## The band gap of crystals of space group R32 and a search for a chosen value

Which of 9 crystals of space group R32 has a band gap of 1.147 eV, within 0.100 eV? To find out, we calculate the band gap with AM05 in VASP, one candidate at a time. Keep in mind that a different method, PBEsol, was used to relax the crystal structures before these calculations were done. To guide the search, we can use the mean atomic mass of each candidate, which is already known and given in the table.

\begin{tabular}{lr}
\hline
candidate & mean atomic mass (u) \\
\hline
SrSc2TiO6 & 32 \\
LaFe2PbO6 & 55 \\
SrSc2HfO6 & 45 \\
YGaO3 & 41 \\
AlGaO3 & 29 \\
SrSc2ZrO6 & 36 \\
SrSc2NbO6 & 37 \\
Pd6Te5Se & 113 \\
YTlO3 & 68 \\
\hline
\end{tabular}

A useful guide here comes from earlier results for crystals of space group R32. In these, a higher mean atomic mass is mostly found together with a smaller band gap, and we chose candidates accordingly.

Our first choice is AlGaO3, with a calculated band gap of 4.150 eV. We need to bring the value down, so the next crystal should have a higher mean atomic mass. We pick YTlO3 (68 u) and get 1.171 eV. So this is the crystal that was sought, and the search ends at this point.